The search covers 10 point defects in crystals that contain lead, with the aim of finding a defect formation energy of 2.1 eV (tolerance 0.2 eV). Candidates were calculated one after another with r2SCAN+rVV10 in the unnamed code.

Values of the outward shift of the neighbours from earlier calculations are collected below for all candidates.

```
candidate,crystal structure,defect,mean outward shift of neighbours (Å)
SnPb5Te4S2,Pm,"Pb-on-Te antisite (site 3 of 4), cell of 24 atoms",-0.01
Pb7TeSeS5,R3m,"Pb vacancy (site 4 of 7), cell of 41 atoms",0.08
PbTiO3,P4mm,"Pb-on-Ti antisite, +2% biaxial strain in the (001) plane, cell of 40 atoms",0.13
SnPb5Se2S4,Cmmm,"S-on-Pb antisite (site 3 of 3), cell of 24 atoms",0.11
PbS,rock salt,"S-on-Pb antisite, cell of 32 atoms",0.03
CdPbSeS,R3m,"Pb vacancy, cell of 27 atoms",-0.30
PbBr2,P3m1,"Br vacancy (site 2 of 6), cell of 35 atoms",-0.28
Ti2SnPb3O9,Cm,"Pb vacancy (3-fold site), cell of 44 atoms",0.13
CaTi2PbO6,P4mm,"Ca-on-Ti antisite (site 2 of 2), cell of 40 atoms",0.19
MgPbTeSe,R3m,"Te-on-Pb antisite, cell of 28 atoms",0.05
```

The choice of candidates relied on earlier results for point defects in crystals that contain lead, in which the defect formation energy is mostly higher where the outward shift of the neighbours is larger.

1. The first candidate is the Pb vacancy in Pb7TeSeS5, with a defect formation energy of 2.5 eV.
2. Since the value exceeds the target, the Te-on-Pb antisite in MgPbTeSe was taken next because of its smaller outward shift of the neighbours of 0.05 Å. The result is 2.2 eV.

This crystal meets the criterion, and the search stops here.